The aim was a mean nearest-neighbour distance of 1.8416 Å for LaB6 (Pm-3m), to within 0.0020 Å, by adjusting the pressure. The calculations used PBEsol in SIESTA. Calculations can only be run at the following settings: 0, 2.5, 5 and 10 GPa.

At 0 GPa, the calculation gives 1.8529 Å. Because pressure usually brings the atoms closer together, and the current value is too high, the appropriate next step is 5 GPa. The run there gives 1.8333 Å. A straight line through the last two runs reaches the target at about 2.9 GPa. The nearest available setting is 2.5 GPa, which gave 1.8427 Å. That is close enough to the target of 1.8416 Å, and the search concludes after three runs.

For completeness, the runs are listed here in the order in which they were done.

```
pressure (GPa)  mean nearest-neighbour distance (Å)
0                                            1.8529
5                                            1.8333
2.5                                          1.8427
```